## Tuning the density of AlIn3B2N6 (Cm) by pressure

This search finds the pressure for which AlIn3B2N6 (Cm) reaches a density of 5.97 g/cm³, with a tolerance of 0.02 g/cm³. Runs use SevenNet-l3i5 in SevenNet. Only the following settings are available for runs: 0, 2.5, 5 and 10 GPa.

Run 1 is at 0 GPa: 5.80 g/cm³.

The value is too low. Since pressure raises the density, the next run uses 5 GPa, which gives 5.98 g/cm³. The result lies within the tolerance, and no further runs are needed.